### Finding a target shear modulus among crystals that contain sulfur

Target: a shear modulus of 11.7 GPa, within 1.0 GPa. Candidates: 15 crystals that contain sulfur. Method: PBEsol in the unnamed code, one calculation at a time.

The table lists the volume per atom of each candidate. The values come from earlier calculations.

```
candidate      structure  volume per atom (Å³)
Cu2HgSiTeSeS2         Cm                21.595
Be3CdSeS3            R3m                17.073
Th4SeS3O4           I4mm                17.634
Ge3Sn3Te3SeS2         Cm                25.547
Pb8Te4SeS3          R-3m                29.671
Al2GaInS6             R3                18.391
La4TeSO4            Cmmm                20.467
Zn6Se5S             P3m1                21.832
AgSbS               Pnma                26.086
Cu3AsSe3S            R3m                20.180
Na2LiTaSe3S           Cm                38.237
Zn2CdHgSe3S           Pm                24.413
Pb6Te4SeS           Cmmm                31.385
SrAlGaS4          P4/nbm                22.899
In4Te5S               Cm                33.911
```

The choice rests on earlier results for crystals that contain sulfur. In these, the shear modulus mostly falls as the volume per atom rises.

The first candidate is Ge3Sn3Te3SeS2. Its shear modulus comes out at 28.4 GPa. Too high. Next comes a crystal with a larger volume per atom, Pb6Te4SeS (31.385 Å³). Result: 27.1 GPa. The last result is too high. So a crystal with a larger volume per atom is next: Na2LiTaSe3S, with 38.237 Å³. It gives 3.7 GPa. Draw a straight line through the last two results. The target falls at a volume per atom of roughly 35.894 Å³. Next: In4Te5S, with 33.911 Å³. It gives 12.2 GPa. The result is within the tolerance. The search ends with this crystal.